### Search among crystals of three elements for a given effective hole mass

The search covers 9 crystals of three elements and looks for an effective hole mass of 0.811 mₑ within 0.050 mₑ. Each candidate is calculated in turn with PBE+D3 in CP2K. Crystal structures come from a prior relaxation with PBEsol.

The following band gaps come from earlier calculations on the candidates.

```
candidate          band gap (eV)
Si2N2O (Cmc2_1)             5.78
Si3SnO8 (P2)                3.59
MgZn5O6 (P31m)              1.15
Si2As2O (Cmc2_1)            1.09
Al5In2Sb7 (I-4m2)           0.91
ZnCd2Te3 (Cm)               0.91
SrCa3O4 (C2/m)              3.49
BaClF (P4/nmm)              5.39
GaAl3N4 (P-43m)             3.46
```

Within crystals of three elements, candidates with a larger band gap have mostly shown a larger effective hole mass in earlier results, which directs the selection. The search starts with MgZn5O6, whose effective hole mass comes out as 0.590 mₑ. Next, with a larger band gap: GaAl3N4 (3.46 eV), giving 0.634 mₑ. Too low. A candidate with a larger band gap is next, Si3SnO8 (3.59 eV), which gives 1.318 mₑ. Next, with a smaller band gap: SrCa3O4 (3.49 eV), giving 0.841 mₑ. This crystal is the match, found after four runs.